Among 10 crystals of space group P3m1, I looked for one with a transverse speed of sound of 3.31 km/s, give or take 0.09 km/s. Each candidate was calculated separately with MACE-MPA-0 in MACE 0.3.16.

Here are the candidates with their known mean atomic mass:

```
candidate  mean atomic mass (u)
AuPdSnBi                 157.77
AlIn2Sb3                 103.65
MgZnSe2                   61.91
TaMo7N8                   60.29
AlRhRu                    76.99
MgHg2Te3                 134.71
LiInSe2                   69.93
InAlN2                    42.45
TiVC                      36.94
MgZrN2                    35.89
```

The earlier results for crystals of space group P3m1 point to a trend: a higher mean atomic mass mostly goes along with a lower transverse speed of sound. That's what guides the choice here.

1. The first calculation is for MgZrN2. It gives 3.79 km/s.
2. Since the result is above the target, I picked a crystal with a higher mean atomic mass, TaMo7N8 with 60.29 u, and got 4.08 km/s.
3. TaMo7N8 went in the opposite direction to what the mean atomic mass suggested, so the mean atomic mass is only a rough guide. Since the result is above the target, I picked a crystal with a higher mean atomic mass, AlRhRu with 76.99 u, and got 3.35 km/s.

This crystal fits 3.31 km/s, which means the search is over after three runs.